### Ru2Mo2P3C (P3m1): determination of the biaxial strain in the (0001) plane required for a specified volume per atom

The aim is to establish, by PBE calculations in VASP, the biaxial strain in the (0001) plane at which the volume per atom of Ru2Mo2P3C (P3m1) equals 13.66 Å³ to within 0.02 Å³. Calculations can only be run at the following settings: 0, +0.75, +1.5 and +2.25 %.

The initial run was made at 0 % and gave 13.29 Å³.

It is known that stretching a crystal usually gives it more volume. As the present value is too low, the next run uses +1.5 %, which returns 13.54 Å³.

A straight line through the last two runs suggests +2.22 %. The nearest setting that can be used is +2.25 %, giving 13.67 Å³.

That is close enough to the target, and the search stops at this point.